Setting the pressure to get the target density for Al2GaP2N (P3m1)

I wanted to find the pressure at which Al2GaP2N (P3m1) has a density of 3.35 g/cm³ (tolerance 0.01 g/cm³), so I ran UPET with PET-OMAD-S+D3(BJ) at several settings. The settings available to me are 0, 1.5, 3 and 4.5 GPa, and nothing in between.

My first run, at 0 GPa, gave 3.30 g/cm³. The value so far was too low. Since pressure raises the density, I knew which side to go to, and the next run at 1.5 GPa gave 3.35 g/cm³. This meets the target of 3.35 g/cm³ within the tolerance, and I ended the search after two runs.